The runs below search for the strain along [001] under uniaxial stress that gives SnO2 (rutile) a minimum direct gap of 0.532 eV, allowing 0.010 eV either way. They were done with LDA in SIESTA. Calculations exist at -2, -1, 0, +1 and +2 %. Settings in between were not run.

The first setting tried is 0 %, and the result is 0.596 eV. Since the value is too high and the direction is not yet known, a second run is made at +1 %. The result is 0.531 eV.

That lies close enough to the target of 0.532 eV, so no further runs are needed. By interpolation between the runs, the setting that gives exactly 0.532 eV is about +0.98 %.